## AlGaIn2As4 (P-42m): locating the share of As replaced by P that yields a chosen formation energy

Target for this series: a formation energy of -0.241 eV/atom for AlGaIn2As4 (P-42m), within 0.004 eV/atom, by adjusting the share of As replaced by P. Calculations are done with PET-OMat-S+D3(BJ) in UPET 0.3.1. Calculations could be carried out only at the following settings: 0, 25, 50, 75 and 100 %.

A first calculation was made at 25 %. It gave -0.257 eV/atom. The value falls short of the target, and one run alone does not indicate the direction. A second run at 50 % gave -0.276 eV/atom.

The last two results, joined by a straight line, indicate roughly 4 %. At 0 %, the closest setting, the result was -0.241 eV/atom. The result agrees with the target of -0.241 eV/atom within the tolerance, so no further runs are needed. The search took three runs.